**The biaxial strain in the (10-10) plane at which Sb (R-3m) reaches a set strain normal to the plane**

At which biaxial strain in the (10-10) plane does the strain normal to the plane of Sb (R-3m) come to 0.7 %, within 0.1 %? The search answers this with r2SCAN calculations in the unnamed code. Calculations are available only at -2, -1, +1 and +2 %.

At -2 %, the first run gives 1.5 %. A result that is too high calls for a change of setting. The change is chosen because a crystal that is stretched in a plane usually gets thinner across it. +1 % is taken next. It yields -0.7 %. The last two runs define a straight line. It meets the target at about -0.9 %. The next run is at -1 %, the nearest available setting, and gives 0.7 %. This value is close enough to the target. The search is complete.